**Picking a crystal from the films with (100) faces by its work function**

I want to find which of 12 films with (100) faces has a work function of 5.7 eV, within 0.1 eV. I calculate the work function for one candidate at a time with vdW-DF-C09 in SIESTA 5.4.2. Listing the mean nearest-neighbour distance of each candidate, taken from calculations done before:

```
candidate         crystal structure                     film  mean nearest-neighbour distance (Å)
LaAlGa(100)                       –  13 Å, Al at the surface                                2.842
GaSb(100)                         –  14 Å, Sb at the surface                                2.833
La3Al2Ga3Sn(100)                  –  13 Å, Sn at the surface                                2.862
La3ZnAl2Ga3(100)                  –  13 Å, Zn at the surface                                2.829
ZrMoTe8(100)                   P422                   19.4 Å                                2.880
La3Al2Ga3In(100)                  –  13 Å, In at the surface                                2.863
Ni2Cu5(100)                    C2/m                    8.2 Å                                2.450
V5S2O8(100)                       –   11 Å, S at the surface                                1.904
RuO2(100)                    rutile                    4.5 Å                                1.903
Ni2Pt(100)                     Immm                    5.3 Å                                2.475
V5Se2O8(100)                      –  11 Å, Se at the surface                                1.922
VO2(100)                          –   11 Å, O at the surface                                1.848
```

I go by a trend among films with (100) faces: a larger mean nearest-neighbour distance usually comes with a smaller work function.

Starting with GaSb(100), I get a work function of 4.4 eV.

The result is below the target, so I picked Ni2Cu5(100), with a smaller mean nearest-neighbour distance of 2.450 Å. Result: 4.6 eV.

Too low. I moved to V5Se2O8(100), whose mean nearest-neighbour distance is smaller (1.922 Å), and got 5.2 eV.

Below target. Next candidate: VO2(100), mean nearest-neighbour distance 1.848 Å, which is smaller. It gives 5.6 eV.

Close enough to 5.7 eV. This is the one.